### Finding the biaxial strain in the (100) plane that gives HfTiNi2Sn2 (Pmn2_1) a chosen minimum direct gap

We want the biaxial strain in the (100) plane at which HfTiNi2Sn2 (Pmn2_1) has a minimum direct gap of 0.296 eV, give or take 0.020 eV, and find it with r2SCAN in the unnamed plane-wave code. Structures were not relaxed in these runs but taken from a prior relaxation with PBE. We can run calculations at 0, +1.5, +3 and +4.5 % and at no other settings.

A first calculation at 0 % yields 0.507 eV. With the first run at the end of the available range and its result too high, the search can only move one way. Next is +3 %, which gives 0.289 eV. The result lies within the tolerance, which ends the search after two runs. Interpolated between the runs, the setting for exactly 0.296 eV is about +2.90 %.